# Matching a required formation energy within crystals that contain sodium

Which of 12 crystals that contain sodium has a formation energy of -0.685 eV/atom, within 0.100 eV/atom? The formation energy is calculated with PBEsol in VASP, one candidate at a time. Values of the volume per atom are available for all candidates from earlier calculations. They are set out in the following table.

```
candidate,structure,volume per atom (Å³)
Na2Li2TeO,R-3m,20.220
NaMgF3,Pnma,11.246
Na2PtF6,P-3m1,12.491
NaInS2,Pna2_1,26.684
NaAuCl2,Amm2,21.453
Na2SnTeO6,R-3,11.723
Na2Mg2SbP,P4mm,24.042
NaLaZr2O6,Imm2,13.359
BaNaInP2,P-4m2,33.307
NaFeF3,Cmcm,11.439
NaLiH2S2,Pm,16.573
KNaZrN2,P-4m2,19.389
```

Among crystals that contain sodium, those with a larger volume per atom have mostly been found to have a higher formation energy as well. The choice is guided accordingly.

1. The first crystal calculated is Na2SnTeO6, with a formation energy of -1.551 eV/atom.
2. Too low a value calls for a larger volume per atom, and NaLiH2S2, with 16.573 Å³, is calculated next, yielding -0.731 eV/atom.

The target, -0.685 eV/atom, is met by this crystal, which is therefore the one sought.